Among 9 films that contain gallium, one with an ionisation energy of 4.58 eV, within 0.05 eV, was sought. Each candidate was calculated in turn with PBE in GPAW 26.7.0.

For each candidate, the band gap from earlier calculations is given here.

| candidate | crystal structure | film | band gap (eV) |
|---|---|---|---|
| Ga5Sb2As3(100) | C2 | 14.1 Å | 0.714 |
| GaAlP2(11-20) | P3m1 | 5.8 Å | 1.178 |
| GaInSbAs(11-20) | P3m1 | 6.5 Å | 0.476 |
| GaAlAs2(100) | Pmn2_1 | 4.1 Å | 1.920 |
| CaGa2GeTe(11-20) | P6_3mc | 4.2 Å | 0.665 |
| Al2GaSb3(010) | Imm2 | 19.8 Å | 0.624 |
| GaInTe2(11-20) | R-3m | 4.3 Å | 0.603 |
| AlGaSe3(010) | Cc | 10.3 Å | 1.717 |
| Ga2SbAs(11-20) | P3m1 | 8.5 Å | 1.107 |

Candidates were chosen using a trend seen in earlier results for films that contain gallium, where a larger band gap mostly came with a higher ionisation energy. The search began with CaGa2GeTe(11-20), whose ionisation energy came out as 4.24 eV. Being too low, this pointed to a crystal with a larger band gap. The choice was Ga2SbAs(11-20), with 1.107 eV, and it gave 4.95 eV. A linear estimate from the last two results placed the target near a band gap of 0.877 eV. The closest remaining candidate was Ga5Sb2As3(100), at 0.714 eV, which gave 4.42 eV. The search closed without a result. From the values obtained and the rule that guided the choice of candidates, the band gap sought lay between 0.714 eV and 1.107 eV. Of the candidates still untried, none fell between these limits. Among the crystals computed, Ga5Sb2As3(100) was closest, at 4.42 eV.